This example asks at which pressure the minimum direct gap of TaVO5 (P2/m) equals 1.176 eV, to within 0.006 eV. We answer it by calculations in VASP 6.6.1 with r2SCAN. Calculations are available only at the following settings: 0, 2.5, 5 and 10 GPa.

Our starting point is 0 GPa, which gives 1.296 eV. Since the first run already sat at one end of the range of settings and its value was too high, the remaining candidates all lie on one side of it. Of these, 2.5 GPa comes next, and it gives 1.285 eV.

We are closer now, though not yet there, so we go on in the same direction to 5 GPa. This gives 1.272 eV. The direction was right, but the step was too small. A run further on, at 10 GPa, gives 1.172 eV. That is close enough to 1.176 eV, and the search stops after four runs.